Tuning the minimum direct gap of WSeS (P-3m1) by number of layers

To find the number of layers at which WSeS (P-3m1) had a minimum direct gap of 1.193 eV, within 0.002 eV, a series of PBE+D3(BJ) calculations was run in GPAW. Only the settings 1, 2, 3 and 5 layers were available for the runs.

The first value obtained, at 5 layers, was 1.159 eV. Since the first run was at the limit of the range and gave too low a value, every remaining candidate lay on one side of it. The following run used 3 layers and returned 1.192 eV. The search was complete after two runs, with 1.192 eV at 3 layers meeting the target of 1.193 eV.